For MnCdO2 (R-3m), we search for the biaxial strain in the (0001) plane that yields a volume per atom of 12.74 Å³, allowing a deviation of 0.01 Å³. Each trial is a calculation with MACE-MPA-0 in MACE 0.3.16. A run is possible at each of 0, +0.75, +1.5 and +2.25 %, and these are the only settings we can use.

We begin at 0 %, where the calculation yields 12.64 Å³. The result up to this point is too low. It is known that stretching a crystal usually gives it more volume, so the setting has to be shifted accordingly, and with +1.5 % the calculation gives 12.84 Å³. A linear estimate from the last two runs places the target at roughly +0.75 %, so the next run is at the nearest available setting, +0.75 %. It gives 12.74 Å³. This lies within the tolerance of the target, so the search ends here.